Target: a lattice parameter a of 3.13 Å ± 0.01 Å for AlN (wurtzite). Setting varied: share of Al replaced by Ga. Method: PBEsol in VASP 6.6.1. Runs are available only at 0, 33.3, 66.7, 83.3 and 100 %.

A first calculation at 66.7 % yields 3.16 Å. The result is above the target. To learn the direction, a run at 100 % follows, which gives 3.18 Å. The direction was wrong. A run at 33.3 %, on the opposite side, gives 3.13 Å. This meets the target of 3.13 Å within the allowed deviation. No further runs are needed.